The mean nearest-neighbour distance of Y2ScInN4 (R3m) depends on the biaxial strain in the (11-20) plane. The aim is a value of 2.366 Å, within 0.001 Å. The runs use PBE in VASP. Calculations are available only at -0.5, 0, +0.5 and +1 %.

The first run is at 0 %. It gives 2.359 Å. A result that is too low calls for a change of setting. The change is chosen because stretching a crystal usually moves its atoms apart. +0.5 % is taken next. It yields 2.362 Å. A straight line through the last two runs reaches the target at about +1.17 %. The nearest available setting is +1 %. It gives 2.365 Å. The target of 2.366 Å is reached within the tolerance. The search ends after three runs.